The target is a density of 3.72 g/cm³ for VF2 (rutile), within 0.01 g/cm³. We calculate with MACE-MPA-0 in MACE to locate the biaxial strain in the (001) plane that gives it. Runs are available at -1, -0.5, 0, +0.5 and +1 % and at no other setting.

The first run, at 0 %, gives 3.78 g/cm³. The value so far is too high. Since stretching a crystal usually lowers its density, the search moves to +0.5 %, which gives 3.75 g/cm³. The last two runs define a straight line that hits the target at about +1.00 %. We calculate at the nearest available setting, +1 %, which gives 3.73 g/cm³. This falls inside the tolerance, and no further run is needed.